Going through crystals that contain silicon to match a band gap

Which of 12 crystals that contain silicon has a band gap of 6.00 eV, within 0.20 eV? To find out, we run HSE06@PBE calculations in GPAW 26.7.0, one candidate per run. Just so it's clear where the structures come from, they had been relaxed with PBEsol beforehand, not with the method used for these values.

Here is the mean atomic mass of each candidate, which is already known:

```
candidate  structure  mean atomic mass (u)
Si2SnO6         C2/c                    30
Ag2SiF6        Fm-3m                    40
MgSiN2         I-42d                    20
Si3GeN4O2         P1                    24
Mg4SiSnO8      F-43m                    27
Si7Ge          P-43m                    34
SiO2        P4_2/mnm                    20
Mg2SiSnN4       Aem2                    31
HfSi3O8          R3m                    33
Hf3SiO8         P2/m                    58
SiGe          P6_3mc                    50
Si3GeO8          P-4                    24
```

Because earlier results for crystals that contain silicon show a higher mean atomic mass mostly paired with a smaller band gap, the mean atomic mass guides which candidate to try. The first candidate is SiGe, and it gives 1.08 eV. The result lies below the target. The next candidate therefore has a lower mean atomic mass, namely Si3GeN4O2 at 24 u, and gives 5.82 eV. So this is the crystal we were looking for.